### Identifying a crystal with a given change in volume per atom among point defects in crystals that contain platinum

Which of 12 point defects in crystals that contain platinum has a change in volume per atom of 2.17 % (tolerance 0.20 %)? Candidates are evaluated sequentially with rev-vdW-DF2 in VASP 6.6.1. For each candidate, the distance to the site's neighbours is available from earlier calculations and is given in the table below.

| candidate | crystal structure | defect | mean distance to neighbours (Å) |
|---|---|---|---|
| ZrPtTe2S2 | Pm | Br-doped, cell of 24 atoms | 2.723 |
| PtTeSe | P3m1 | Al-doped, cell of 27 atoms | 2.649 |
| HfPtTe2S2 | Pm | Cl-doped, cell of 24 atoms | 2.818 |
| PtMoTeSe3 | P3m1 | As-doped, cell of 24 atoms | 2.577 |
| Co2NiPt | Pmmm | 25% Zn | 2.585 |
| Pt4Se5S3 | P3m1 | Sb-doped, cell of 36 atoms | 2.731 |
| TiPtTe2Se2 | P-3m1 | 25% Br | 2.691 |
| ZrPt2Se6 | P-3m1 | Hf-doped, cell of 36 atoms | 2.680 |
| VPtS4 | P-3m1 | Fe-doped, cell of 24 atoms | 2.269 |
| PtSn2Se5S | P3m1 | As-doped, cell of 36 atoms | 2.542 |
| PtSnS4 | C2/m | Cl-doped, cell of 36 atoms | 2.655 |
| PtSn2SeS5 | P3m1 | 25% Sb | 2.703 |

The selection is guided by earlier results for point defects in crystals that contain platinum: in these, distance to the site's neighbours and change in volume per atom mostly increase together.

The search starts with PtSn2SeS5 with 25% Sb: 0.40 %.

The result is too low. Next is a crystal with a larger distance to the site's neighbours: Cl-doped HfPtTe2S2, with 2.818 Å. It gives 2.17 %.

The crystal therefore matches the target of 2.17 % within tolerance, after two runs.